Finding a chosen minimum direct gap in one of the crystals of space group R-3m that contain sulfur

The task is to find a crystal with a minimum direct gap of 0.76 eV, within 0.07 eV, among 11 crystals of space group R-3m that contain sulfur. Calculations run one by one with PBE+D3(BJ) in VASP.

Known mean nearest-neighbour distances from earlier calculations, listed by candidate:

```
candidate   mean nearest-neighbour distance (Å)
ZnGa2S4                                  2.2811
As2S3                                    2.5222
In2S3                                    2.5829
Y2Te2S                                   2.9188
Sb2S3                                    2.7049
MgAl2Se2S2                               2.3020
MgAl2S4                                  2.2584
Bi2SO2                                   2.4316
PbBi6S10                                 2.7959
Bi2S3                                    2.7774
NaBiS2                                   2.8383
```

The search relies on earlier results for crystals of space group R-3m that contain sulfur. In these, the minimum direct gap is mostly smaller where the mean nearest-neighbour distance is larger.

First: ZnGa2S4. Result: 1.18 eV.

Too high. So the next pick has a larger mean nearest-neighbour distance. Bi2SO2, with 2.4316 Å, gives 1.72 eV.

Unexpected: Bi2SO2 ends up further from the target. The mean nearest-neighbour distance is not the whole story. The search continues. As the last result is too high, PbBi6S10, with a larger mean nearest-neighbour distance (2.7959 Å), was calculated next and gave 0.56 eV.

The two latest results on a straight line point to a mean nearest-neighbour distance near 2.7331 Å. Of the remaining crystals, Sb2S3 is closest, with 2.7049 Å. It gives 0.21 eV.

Sb2S3 went the wrong way. So the mean nearest-neighbour distance alone does not decide the result. The search continues. As the value was too low, I moved to As2S3, whose mean nearest-neighbour distance of 2.5222 Å is smaller. It gave 0.71 eV.

This crystal fits. The search is complete after five runs.